### Selecting from crystals of space group P1 by Debye temperature

The question is which of 15 crystals of space group P1 comes within 30.00 K of a Debye temperature of 627.42 K. Calculations with PET-MAD-S 1.6+D3(BJ) in UPET 0.3.1 check one candidate at a time. Already known for each candidate is the mean atomic mass, listed here:

| candidate | mean atomic mass (u) |
|---|---|
| Al4Cu4TeSe3S4 | 53.4 |
| Ga6In6Sb9As2P | 99.3 |
| V4AlGaBi2O16 | 40.6 |
| Al2Cu2TeSeS2 | 56.5 |
| AlGa3In2As3P3 | 65.3 |
| Zr2Zn4SiGeN8 | 41.0 |
| Al2Ga3InN6 | 38.5 |
| Zn2Cd4Te5S | 104.2 |
| Al4GaInN6 | 31.4 |
| ScAl3B2N6 | 19.3 |
| GeSnTeS3 | 69.2 |
| TaNbP2 | 84.0 |
| Al3GaB2N6 | 21.4 |
| ZrZn4SiGeSnN8 | 42.8 |
| Al4Cu4Te3SeS4 | 59.5 |

Earlier results on crystals of space group P1 guide the selection. Where the mean atomic mass is higher, the Debye temperature is mostly lower. The first candidate is Zr2Zn4SiGeN8, with a Debye temperature of 513.43 K. The result stays under the target. The next candidate, Al4GaInN6, has a lower mean atomic mass (31.4 u) and gives 726.05 K. A linear estimate points to a mean atomic mass of roughly 35.9 u. The closest remaining candidate is Al2Ga3InN6, with 38.5 u. It yields 640.67 K. This crystal is the one the search looks for, and the search ends after three runs.